Using PBEsol in VASP, we calculate the formation energy of 13 crystals that contain tantalum one at a time until one comes to −1.319 eV/atom, within 0.080 eV/atom.

As a guide, the following table lists the mean atomic mass of each candidate, which is known beforehand.

```
candidate          mean atomic mass (u)
Ta2Cr2CN3 (C2/m)                  64.99
Ta3Nb3CN2 (P3)                    95.73
TaBiO4 (Pmn2_1)                   75.65
TaNb3CN3 (P3m1)                   64.21
TaVSe5 (I4mm)                     89.54
TaAlNi (Cmmm)                     88.88
TaVFe2 (P4/mmm)                   85.90
Ta3WMo3 (R3m)                    144.93
Ti2TaPdSi4 (Pmmm)                 61.93
TaV2N3 (Cm)                       54.14
TaSiSn (P3_212)                  109.25
Sc2TaNbO8 (C2)                    40.98
TaP (P-62m)                      105.96
```

For crystals that contain tantalum, previous results suggest that the formation energy is mostly higher where the mean atomic mass is higher. The choice is guided by this. For the first candidate, Ta3Nb3CN2, the calculation gives −0.949 eV/atom. The result lies above the target. We therefore move to TaVFe2, with a lower mean atomic mass of 85.90 u, and obtain −0.182 eV/atom. The result for TaVFe2 moved away from the target, against the rule of thumb, so the mean atomic mass is evidently not all that counts. We continue the search. To bring the value down, we pick TaV2N3, whose mean atomic mass of 54.14 u is lower. This yields −1.350 eV/atom. This is the crystal we were looking for, and the search ends here.